**LiHf2BiO6 (I-42m): setting the lattice parameter c by means of pressure**

The aim is to find the pressure at which the lattice parameter c of LiHf2BiO6 (I-42m) reaches 8.1275 Å, within 0.0090 Å. This is determined by calculations with PBEsol in VASP 6.6.1. The set of admissible settings is restricted to 0, 4, 8 and 16 GPa.

An initial calculation at 0 GPa yields 8.1776 Å. With the value too high, the relation that pressure usually shortens the lattice parameters determines the side on which to continue. The run at 8 GPa returns 8.0805 Å.

Fitting a straight line to the two most recent runs gives an estimate of about 4.1 GPa. The nearest setting that can be used is 4 GPa, where the result is 8.1275 Å. As this lies within the tolerance, the search terminates here.

The table below lists each of the runs described above in the sequence in which they were carried out.

```
pressure (GPa)   c (Å)
0               8.1776
8               8.0805
4               8.1275
```